Our target is a density of 9.451 g/cm³ for NbSnPb2O6 (P4/mmm), within 0.040 g/cm³, and the setting to vary is the pressure. Each run is an AM05 calculation in SIESTA. The calculations can only be run at a fixed set of settings, however: 0, 5, 10 and 15 GPa.

A first calculation at 0 GPa comes out at 8.626 g/cm³. Because pressure raises the density, a value that is too low points towards 5 GPa. Running that setting yields 8.931 g/cm³.

A linear estimate from the last two runs points to roughly 13.5 GPa, so the next run is at 15 GPa, the nearest available, giving 9.435 g/cm³. This falls within the tolerance of the target, and the search ends after three runs.